To establish the share of Na replaced by Li that gives Na2CO3 (C2/m) a lattice parameter c of 5.337 Å (tolerance 0.040 Å), a series of PBEsol calculations was performed with Quantum ESPRESSO 7.5. Runs are available at 0, 25, 75 and 100 % and at no other settings.

We began at 25 %, which yielded 5.985 Å. As this exceeds the target and the direction of change was not yet known, we performed a further calculation at 0 %, which yielded 6.043 Å. Since the change was in the wrong direction, the next run was placed on the other side, at 75 %, which yielded 5.603 Å.

Since the step did not go far enough, the next point was taken beyond it, at 100 %, giving 5.319 Å. With this value inside the tolerance, the search was concluded. Interpolating the results, a value of exactly 5.337 Å would be expected at approximately 98.4 %.